The aim is to find, among 10 crystals that contain germanium, a crystal whose effective hole mass is 0.362 mₑ to within 0.090 mₑ. Each candidate is calculated in turn with PBE using VASP 6.6.1. Here are the values of band gap for the candidates, all from earlier calculations:

```
candidate,structure,band gap (eV)
Zn2GeSnO6,Ima2,1.744
Zn2GeO3,C2,1.977
MgZn4GeO6,P3m1,0.561
Si2GeSnO8,P-1,2.165
ZrZn4SiGeSnN8,P1,1.644
Ge3SnBi4O14,R-3m,2.412
GeSnTeSe,R3m,0.423
GeS,R3m,0.505
ZrHfGe2O8,Cmm2,2.313
GeTeO4,Cmmm,0.536
```

Since earlier results for crystals that contain germanium show that a larger band gap mostly comes with a larger effective hole mass, that relation is used to decide which candidate to try. Starting with Ge3SnBi4O14, the calculation gives 2.468 mₑ. The result is too high, so a crystal whose band gap is smaller comes next. That is GeTeO4 (0.536 eV), which gives 0.564 mₑ. As the result lies above the target, the search continues with GeSnTeSe, where the band gap is smaller at 0.423 eV, and obtains 0.166 mₑ. The value falls short, so the next choice is GeS, whose band gap of 0.505 eV is larger. Its result is 0.225 mₑ. Going by the results so far and the rule that guided the search, the crystal we want should have a band gap somewhere between 0.505 eV and 0.536 eV, but none of the candidates still untried falls in that range. The closest result came from GeS, at 0.225 mₑ, so this is where the search ends after four runs.